Which biaxial strain in the (0001) plane gives ZnCdHgS3 (P3m1) the wanted maximum zone-centre phonon frequency without LO shift

To find the biaxial strain in the (0001) plane that gives ZnCdHgS3 (P3m1) a maximum zone-centre phonon frequency without LO shift of 337.21 cm⁻¹ within 1.00 cm⁻¹, I ran PBEsol calculations in VASP. Runs are possible only at -3.6, -2.4, -1.2 and 0 %.

Run one, at -2.4 %: 333.82 cm⁻¹. Too low. One point does not tell which way to move, so the next run is at -3.6 % and gives 339.88 cm⁻¹. There is no setting that meets 337.21 cm⁻¹ within the tolerance. The results for the neighbouring settings -3.6 % and -2.4 % lie on either side of it, and neither is close enough. -3.6 % is the closer one, at 339.88 cm⁻¹. Joining the two results with a straight line gives about -3.1 % for the target.